This entry records the search for the pressure at which the mean nearest-neighbour distance of CuGeO2 (P4/nmm) reaches 1.9849 Å, within 0.0010 Å. Each run is a PBEsol+U calculation performed in VASP 6.6.1. Calculations are available only at the following settings: 0, 2.5, 5 and 7.5 GPa.

The initial setting is 0 GPa, and the corresponding result is 2.0037 Å. So far the result is too high. It is known that pressure usually brings the atoms closer together. The search therefore moves to 2.5 GPa, which yields 1.9941 Å. From the last two runs, a linear estimate puts the target at about 4.9 GPa. Of the settings available, 5 GPa lies closest, and there the result is 1.9849 Å. This value meets the target of 1.9849 Å within the tolerance, which concludes the search.